## Finding the share of W replaced by Mo that gives YTaW4 (F-43m) a chosen volume per atom

For YTaW4 (F-43m), the task is to find the share of W replaced by Mo at which the volume per atom equals 18.07 Å³ to within 0.02 Å³. The runs below are PBEsol calculations done in GPAW. You may choose only among 0, 25, 50, 75 and 100 %, since no other settings can be run.

The search begins with a run at 50 %, which gives 17.97 Å³. That is too low. To find out which way to move, a second run at 75 % is needed. It gives 17.89 Å³. A linear estimate from the last two runs puts the target near 19 %. The nearest setting we can use is 25 %. It gives 18.06 Å³. Since this is close enough to 18.07 Å³, the search is complete.